Goal: a mean nearest-neighbour distance of 1.6027 Å for CrPO4 (Cmcm), within 0.0010 Å, by choice of biaxial strain in the (001) plane. The runs are done with PBEsol in VASP. The calculations can be set up for the following settings and no others: -3, -1.5, 0, +1.5 and +3 %.

A first run at 0 % returns 1.6070 Å.

The value so far is too high. Since stretching a crystal usually moves its atoms apart, the next run uses -3 %. It gives 1.5978 Å.

Fitting a straight line to the last two results puts the target near -1.4 %. The run at -1.5 %, the nearest setting, gives 1.6022 Å.

The deviation from the target of 1.6027 Å is within the tolerance, so no further runs are needed.

All runs from this section are collected in the following table in the order they were carried out.

```
strain (%)  mean nearest-neighbour distance (Å)
0                                        1.6070
-3                                       1.5978
-1.5                                     1.6022
```